We want the volume per atom of Ir (fcc) to be 14.522 Å³, within 0.020 Å³. The question is which share of Ir replaced by Rh gives this. Calculations with PBE in VASP answer it. Only the following settings can be computed: 0, 25, 50 and 75 %.

We start at 75 %. The result is 14.142 Å³. Since the first run sits at the end of the range and gives a value that is too low, only one direction is open. We try 50 %. This gives 14.256 Å³. We moved in the right direction but fell short. We go on to 0 %. The result is 14.514 Å³. That is within the tolerance, and no further run is needed.